### Target band gap across crystals that contain arsenic

Target: a band gap of 1.050 eV, within 0.100 eV. Candidates: 11 crystals that contain arsenic. Method: PBEsol in VASP 6.6.1, one candidate per run. The mean atomic mass is already known for every candidate:

| candidate | structure | mean atomic mass (u) |
|---|---|---|
| BiAsO4 | P2_1/c | 57.98 |
| Al4Ga4AsP7 | P3m1 | 42.41 |
| Li4In2SbAs | Pmma | 56.76 |
| Ti2Ru2AsP | P-6 | 67.30 |
| Ga3AsN2 | Cmc2_1 | 52.02 |
| LiMgAs | half-Heusler | 35.39 |
| KLaAs | Imm2 | 84.31 |
| ScTaIn2As2 | F222 | 100.90 |
| BaPb2As2O8 | P1 | 63.81 |
| GaIn3As3N | Pmm2 | 81.62 |
| NbAsS4 | I-4 | 49.34 |

Earlier results for crystals that contain arsenic show that a higher mean atomic mass mostly goes with a smaller band gap. This guides the choice.

1. Candidate one is NbAsS4, at 0.329 eV.
2. Too low, so the search moves to a lower mean atomic mass and takes LiMgAs (35.39 u), which yields 1.252 eV.
3. Linear estimate: a mean atomic mass of about 38.44 u. Nearest remaining candidate: Al4Ga4AsP7, at 42.41 u, giving 1.062 eV.

This is the crystal the search was looking for.